## Which value of the thickness of a hydrogen-capped film with (110) faces gives SiC (zinc blende) the required electron affinity

The task: find the thickness of a hydrogen-capped film with (110) faces at which SiC (zinc blende) has an electron affinity of 2.56 eV, give or take 0.03 eV. Each trial is an rSCAN calculation run in VASP. The atomic positions and cell shapes were taken from a relaxation with PBEsol. For this exercise, a calculation can be done at 6.2, 9.2, 12.3 and 15.4 Å, but not in between or beyond these values.

The first run, at 9.2 Å, gives 2.93 eV. We are above the target and need a second point to find the direction. At 15.4 Å, the result is 3.25 eV. We went the wrong way. Switching to 6.2 Å, on the opposite side, gives 2.56 eV. This meets the target of 2.56 eV within the tolerance, which took three runs in all.